### Screening tin-doped crystals that contain sulfur for a target substitution energy

The target is a substitution energy of 5.311 eV, within 0.200 eV. There are 11 tin-doped crystals that contain sulfur to choose from. Each is calculated in turn with r2SCAN in the unnamed code.

The table below shows the change in volume per atom for each candidate. The values come from earlier calculations.

| candidate | crystal structure | defect | change in volume (%) |
|---|---|---|---|
| TiS | NiAs type | Sn-doped, cell of 36 atoms | 3.765 |
| InAg2BiS4 | Pmn2_1 | Sn-doped, cell of 32 atoms | 0.592 |
| Ag3SbS3 | R3c | Sn-doped, cell of 42 atoms | −0.907 |
| Ag2GeS3 | Cmc2_1 | Sn-doped, cell of 36 atoms | 1.520 |
| SiS2 | I-42d | Sn-doped, cell of 48 atoms | 1.759 |
| Ga2Ag2TeS3 | C2 | Sn-doped, cell of 32 atoms | 2.384 |
| CdS | wurtzite | Sn-doped, cell of 48 atoms | 1.225 |
| V5S4 | I4/m | Sn-doped, cell of 27 atoms | 4.250 |
| AlAgS2 | P3m1 | Sn-doped, cell of 36 atoms | 2.449 |
| ZnS | zinc blende | Sn-doped, cell of 32 atoms | 3.638 |
| PtS | P4_2/mmc | Sn-doped, cell of 32 atoms | 2.128 |

We choose candidates using a trend in earlier results for tin-doped crystals that contain sulfur. In these, the substitution energy is mostly higher when the change in volume per atom is larger. The search begins with Sn-doped AlAgS2. Its substitution energy is 2.827 eV. This is too low, so the next candidate has a larger change in volume per atom: Sn-doped V5S4, with 4.250 %. It gives 5.194 eV. This crystal meets the target. The search took two runs.